**Selection of a crystal by minimum direct gap from crystals of space group Pm that contain sulfur**

Calculations with HSE06@PBE in GPAW 26.7.0 were made for one candidate after another, to find among 11 crystals of space group Pm that contain sulfur one with a minimum direct gap of 1.020 eV within 0.060 eV. The crystal structures had been relaxed beforehand with r2SCAN.

For all candidates, the mean atomic mass had been known in advance:

| candidate | mean atomic mass (u) |
|---|---|
| Zn2Cd2Se3S | 78.1 |
| ZnCd2HgS4 | 77.4 |
| ZnCdSeS | 72.2 |
| ZnCd3S4 | 66.4 |
| Zn4SeS3 | 54.6 |
| MgHg3S4 | 94.3 |
| Cd2Pb6Se5S3 | 122.4 |
| Cd4TeSe2S | 95.9 |
| Zr2As3S12N | 44.8 |
| MgCd3S4 | 61.2 |
| KAuH2S2 | 50.4 |

Since earlier results for crystals of space group Pm that contain sulfur had mostly paired a higher mean atomic mass with a smaller minimum direct gap, this relation was used to pick the next candidate. The first candidate was ZnCd2HgS4, with a minimum direct gap of 1.718 eV. The value lay above the target. Cd4TeSe2S, with a higher mean atomic mass of 95.9 u, was calculated next and gave 1.009 eV. This crystal was the one sought, and no further candidates were examined.